### Finding the share of Ga replaced by In that gives Ga4Sb3P (Amm2) a chosen volume per atom

At which share of Ga replaced by In does the volume per atom of Ga4Sb3P (Amm2) reach 32.20 Å³? We allow a tolerance of 0.30 Å³ and find the answer with PBEsol calculations in VASP. The settings available to us are limited to 0, 25, 50, 75 and 100 %, so the search has to stay within these values.

As a starting point we choose 75 %, and the calculation gives 30.75 Å³. The result is lower than we want, but one run cannot tell us the direction to take. We therefore make a second run at 100 %, which gives 32.20 Å³. That result lies within the tolerance, and we can stop here. The search took two runs.